**Searching crystals of space group P2_1/c for a wanted minimum direct gap**

I am looking for a crystal among 11 crystals of space group P2_1/c whose minimum direct gap is 7.0 eV, within 0.2 eV. Each candidate is calculated in turn with HSE06 in VASP 6.6.1. The crystal structures had been relaxed with PBEsol before these calculations.

The following table gives the known mean atomic mass for every candidate.

```
candidate  mean atomic mass (u)
CuP2                      41.83
LaTaO4                    63.98
MgSc2ZrO6                 30.14
FeSbTe                   101.73
SrSc2ZrO6                 36.48
RuSbS                     84.96
SrVN2                     41.64
MgAlPO5                   20.28
OsSbSe                   130.32
Zn3P2O8                   29.70
PbS2O5                    43.91
```

For crystals of space group P2_1/c, those whose mean atomic mass is higher have mostly had a minimum direct gap that is smaller, according to earlier results. That guides which candidate comes next.

The calculation for RuSbS, the first candidate, gives 1.9 eV.

Too low, so I pick Zn3P2O8, whose mean atomic mass is lower at 29.70 u. Its result is 5.7 eV.

The result is below the target. I turn to a crystal with a lower mean atomic mass, MgAlPO5 (20.28 u), which gives 7.1 eV.

The search is complete after three runs, since this crystal is the one that was looked for.